At what biaxial strain in the (0001) plane does the strain normal to the plane of La2Ni7 (R-3m) come to 1.69 %, within 0.20 %? Calculations with PET-MAD-S 1.6 in UPET 0.3.1 answer this. The available settings are limited to -2, -1, +1 and +2 %.

The first run, at +1 %, gives −0.84 %.

Our current value is too low, and a crystal that is stretched in a plane usually gets thinner across it. The search therefore moves to −2 %, which gives 1.72 %. That is within the tolerance, so the search ends here.